# Crystals of space group Pnma: selection by volume per atom

The question addressed was which of 14 crystals of space group Pnma would have a volume per atom of 11.28 Å³ with a tolerance of 0.40 Å³. Calculations with PBE in VASP 6.6.1 were performed on one candidate at a time.

Values of the mean atomic mass, already known for every candidate, are given in the table below.

```
candidate	mean atomic mass (u)
Tb2ErCoGe2	114.89
YNiGe	73.41
CaCO3	20.02
DyGaNi	96.97
MnP	42.96
ErMnCu4Sn	85.01
DyFePd	108.25
TmMnSi	83.98
PrVP	74.28
VS	41.50
TmNiSn	115.44
Tb2ErFeP2	100.49
FeP	43.41
NbCoB2	43.36
```

Among crystals of space group Pnma, a higher mean atomic mass had been found mostly to go with a larger volume per atom in earlier results. The search made use of this trend.

For ErMnCu4Sn, the first candidate, the calculated volume per atom was 15.95 Å³.

Being too high, the result led to the choice of FeP, a crystal with a lower mean atomic mass of 43.41 u, which yielded 11.35 Å³.

The crystal that met the target was FeP, with 11.35 Å³, found after two runs.